Locating the biaxial strain in the (100) plane at which ScGaIn2N4 (I-4) reached the desired minimum direct gap

We sought the biaxial strain in the (100) plane at which ScGaIn2N4 (I-4) had a minimum direct gap of 1.786 eV, within 0.004 eV, and answered the question with PBE in SIESTA. The calculations started from structures that had already been relaxed with PBEsol. Only the settings 0, +0.8, +1.6 and +2.4 % were open to calculation.

At 0 %, the first calculation yielded 1.798 eV. The first run used the extreme setting at one end of the available range, and its value was already too high. Only settings on one side of it could therefore bring the value down, and the next run used +1.6 %, which gave 1.717 eV. With the target between the values at 0 % and +1.6 %, the search continued at +0.8 %, in between, where it gave 1.776 eV. The search ended without success. Between the neighbouring settings 0 % and +0.8 % the result crossed the target of 1.786 eV, but both values lay outside the tolerance. The nearer of the two was +0.8 %, at 1.776 eV, and a straight line between them gave about +0.44 % for the target.